Among 13 crystals that contain ruthenium, the search looks for a mean nearest-neighbour distance of 2.465 Å, within 0.030 Å. Each candidate is calculated in turn with r2SCAN in VASP. The candidates and their known mean atomic masses:

| candidate | structure | mean atomic mass (u) |
|---|---|---|
| TaVRu2O8 | Cmm2 | 47 |
| Ni3RuSi4 | Pm | 49 |
| RuW2 | P-3m1 | 156 |
| RhRu9 | P-6m2 | 101 |
| Zr3Ru2MoSi3 | Amm2 | 73 |
| Ru3WO8 | P2/m | 51 |
| Co3RhRu | Cm | 76 |
| MnRu | CsCl type | 78 |
| TiRu3O8 | C2/m | 40 |
| Ni2PdRuGe4 | Pm | 77 |
| RuWN2 | R-3m | 78 |
| Pd3Pt2RuSi3 | Pm | 99 |
| Ta4Ru3Os | C2 | 152 |

Among crystals that contain ruthenium, a higher mean atomic mass has mostly gone with a larger mean nearest-neighbour distance in earlier results, and the choice follows this.

The search starts with TiRu3O8, which gives 1.940 Å. Too low, so next is Pd3Pt2RuSi3, with its higher mean atomic mass (99 u). It comes out at 2.410 Å. On a straight line through the last two points, the target lies near a mean atomic mass of 106 u. RhRu9 (101 u) is nearest and yields 2.637 Å. After three runs, the search stops without a result. The results so far and the rule behind the search put the mean atomic mass of the wanted crystal between 99 u and 101 u. No untried candidate lies in that range. The closest result was Pd3Pt2RuSi3, with 2.410 Å.